The question addressed here is what share of Rb replaced by Cs gives RbI (rock salt) a mean nearest-neighbour distance of 3.691 Å, allowing a deviation of 0.008 Å. It is answered by calculations with PET-OMAD-S in UPET. Only the following settings can be computed: 0, 25, 50, 75 and 100 %.

The search begins at 0 %, where the result is 3.647 Å. With the first run at the outermost setting and its value too low, only settings on the opposite side are left to consider. The next run, at 50 %, gives 3.739 Å.

Fitting a straight line to the two most recent points suggests about 24 %. The closest setting that can be used is 25 %, where the result is 3.696 Å. This value meets the target within the tolerance, and the search is therefore complete.

The following table gives all runs described above, in the order in which they were made.

| share replaced (%) | mean nearest-neighbour distance (Å) |
|---|---|
| 0 | 3.647 |
| 50 | 3.739 |
| 25 | 3.696 |